### Films with (001) faces screened for a target ionisation energy

Which of 13 films with (001) faces has an ionisation energy of 6.033 eV, within 0.100 eV? To answer this, the ionisation energy is calculated with PBEsol in VASP for one candidate after another. Structural relaxation was done in advance with PBE, and these calculations start from the relaxed structures.

Previous calculations provide the band gap for all candidates, summarised here.

\begin{tabular}{lrrr}
\hline
candidate & crystal structure & film & band gap (eV) \\
\hline
ScNbO4(001) & I4\_1/a & 10.6 Å & 3.26 \\
Ge(001) & P4\_32\_12 & 7.2 Å, H-capped & 1.40 \\
NaBiO2(001) & C2/c & 7.2 Å & 1.28 \\
CaMoO4(001) & I4\_1/a & 5.8 Å & 3.59 \\
Ti3Se2O4(001) & – & 7 Å, Se at the surface & 0.61 \\
GeSnO4(001) & P2\_1/c & 10.3 Å & 1.03 \\
PbS(001) & rock salt & 12.0 Å & 1.25 \\
BiF3(001) & Pnma & 7.6 Å & 4.36 \\
ScTaO4(001) & P2/c & 10.3 Å & 3.27 \\
SiGeO4(001) & P2\_1/c & 7.0 Å & 2.88 \\
ScAl2InO6(001) & P2\_1/c & 10.3 Å & 1.70 \\
MgTi2O5(001) & Cmcm & 5.1 Å & 2.67 \\
Si3Ge(001) & Cmcm & 5.9 Å, H-capped & 1.42 \\
\hline
\end{tabular}

For films with (001) faces, earlier results indicate that the ionisation energy is mostly higher where the band gap is larger. The choice of candidates follows this trend. A first calculation for Ge(001) gives an ionisation energy of 5.152 eV. That is too low. A candidate with a larger band gap is needed, so MgTi2O5(001) (2.67 eV) comes next and gives 6.066 eV. This crystal meets the requirement, and the search ends here.